The search covers 13 crystals of three elements. The target is a Young's modulus of 103.87 GPa with a tolerance of 10.00 GPa, and each candidate is calculated singly with SevenNet-0 in SevenNet 0.13.0. The table below lists the mean nearest-neighbour distance for each candidate. These values come from earlier calculations.

```
candidate         structure  mean nearest-neighbour distance (Å)
NdHS                 P4/nmm                               2.5993
FeCo4Ni                P3m1                               2.4519
LuHgSn         half-Heusler                               2.9642
AsP2N5                   Cm                               1.6959
Co2CuPd                P4mm                               2.4968
Ti5SnC6                C2/m                               2.1703
Hf2TiO6                Immm                               2.1341
MgGeAs2               I-42d                               2.5139
Ba2Pt3O8               R-3m                               2.1382
Ta2CrC3                Immm                               2.1757
In8Cu5Au3             P-3m1                               2.6691
CsCdCl3    cubic perovskite                               2.8919
Fe2CoPt              I4/mmm                               2.5899
```

In crystals of three elements, the Young's modulus and the mean nearest-neighbour distance have mostly varied in opposite directions in earlier results. The search relies on this tendency when choosing candidates.

First, LuHgSn is examined. Its Young's modulus is 10.93 GPa. The value falls short of the target, so the search moves to a smaller mean nearest-neighbour distance. The next candidate, In8Cu5Au3, has 2.6691 Å. It yields 40.94 GPa. The last two results define a straight line that meets the target at a mean nearest-neighbour distance near 2.0503 Å. The candidate Hf2TiO6, with 2.1341 Å, comes closest. The calculation gives 221.96 GPa. A straight line through the last two results puts the target at a mean nearest-neighbour distance of about 2.4831 Å. Of the remaining candidates, Co2CuPd comes nearest, with 2.4968 Å. It gives 139.86 GPa. A linear estimate from the last two results places the target near a mean nearest-neighbour distance of 2.6558 Å. The closest remaining candidate is NdHS, at 2.5993 Å. Its result is 108.84 GPa. This crystal meets the target of 103.87 GPa within the tolerance. Five runs were needed in total.